We run the unnamed code with HSE06 at several values of the biaxial strain in the (001) plane until the mean nearest-neighbour distance of Ni3Mo (Pmmn) lies within 0.0020 Å of 2.4713 Å. We restrict the calculations to the settings 0, +0.8, +1.6 and +2.4 %, since the setup admits no others.

We start at 0 % and obtain 2.4537 Å.

So far the value is too low. We know that stretching a crystal usually moves its atoms apart. The next run therefore uses +0.8 % and returns 2.4708 Å.

With this result inside the tolerance around the target of 2.4713 Å, the search concludes after two runs.